# Crystals of space group P-43m that contain phosphorus screened for a target transverse speed of sound

We search 13 crystals of space group P-43m that contain phosphorus for a transverse speed of sound of 4.158 km/s, within 0.100 km/s. Each candidate needs its own calculation. These use MACE-MPA-0 in MACE. The following table gives the known mean atomic mass of every candidate.

| candidate | mean atomic mass (u) |
|---|---|
| Ga4Sb3P | 84 |
| NaSrIn3P4 | 64 |
| Ga3InP4 | 56 |
| Sn3P4 | 69 |
| In4SbP3 | 84 |
| Zn3Sb2P4 | 63 |
| B4PN3 | 15 |
| In4Sb3P | 107 |
| Ga4AsP3 | 56 |
| Li4Mg4AsP3 | 24 |
| Li4Mg4As3P | 32 |
| Al4Sb3P | 63 |
| Cu3Sb2P4 | 62 |

We know something about crystals of space group P-43m that contain phosphorus from earlier results. When their mean atomic mass rises, their transverse speed of sound mostly falls. So a candidate with a higher mean atomic mass likely has a lower transverse speed of sound.

The first candidate is Sn3P4. Its transverse speed of sound comes out as 2.336 km/s. We are below the target. Next is Li4Mg4As3P, with a lower mean atomic mass of 32 u. Its result is 3.592 km/s. The last two results give a linear estimate. The target should lie at a mean atomic mass of about 15 u. Among those left, B4PN3 is closest at 15 u. It yields 5.697 km/s. A linear estimate from the last two results points to a mean atomic mass near 27 u. The closest remaining candidate is Li4Mg4AsP3 (24 u). The result is 4.149 km/s. This is the crystal we were looking for. The search stops here.